The search described below seeks the biaxial strain in the (001) plane at which MnSeO4 (Cmcm) has a density of 4.217 g/cm³, within 0.006 g/cm³, with every run done with PBEsol in VASP 6.6.1. Runs are available at -2.25, -1.5, -0.75 and 0 % and at no other settings, which means the setting in question can only be one of these.

Starting at 0 %, the calculation gives 4.201 g/cm³.
It is known that stretching a crystal usually lowers its density. With the current value too low, this pointed the search toward −1.5 %, and the run there gave 4.257 g/cm³.
From a straight line through the last two runs, the target should be reached at about −0.43 %. The next run is therefore made at −0.75 %, the nearest setting available, and gives 4.229 g/cm³.
Although 4.217 g/cm³ falls between the results of the adjacent settings −0.75 % and 0 %, neither lies within the tolerance, so the search ends without a match. The best available setting is −0.75 %, giving 4.229 g/cm³, and interpolating linearly between the two results gives about −0.43 %.